The aim is to find the strain along [001] under uniaxial stress at which CsLaSn2O6 (P4/mmm) reaches a volume per atom of 13.770 Å³, to within 0.005 Å³. We use PBEsol calculations, run in VASP 6.6.1. The settings we can compute are limited to -1.5, -1, -0.5 and 0 %.

The first run, at 0 %, gives 13.877 Å³. So far the result is too high. We know that stretching a crystal usually gives it more volume, and that points the search toward −1 %. The run with −1 % gave 13.806 Å³. Following a straight line through the last two runs, the target falls at about −1.51 %. So the next run is at −1.5 %, the nearest available setting, giving 13.771 Å³. That is within the tolerance, so the search stops here.